I want the band gap of SbSI (P2_1/m) to come to 1.58 eV, within 0.02 eV, and I search for the share of S replaced by Se that achieves this with r2SCAN calculations in VASP. All calculations start from structures relaxed with another method, PBEsol. Runs are available at 0, 25, 50, 75 and 100 % and at no other setting.

I start at 50 % and get 1.42 eV. Too low, but from one point I do not know which way to move. A second run at 75 % gives 1.34 eV. The last step went the wrong way, so I try 25 %, on the other side. This gives 1.48 eV. I moved in the right direction but fell short, so the next run is at 0 %, further on. It gives 1.58 eV. That is within the tolerance, which ends the search.

All runs from this section appear in the table below, in the same order as I made them.

```
share replaced (%)  band gap (eV)
50                           1.42
75                           1.34
25                           1.48
0                            1.58
```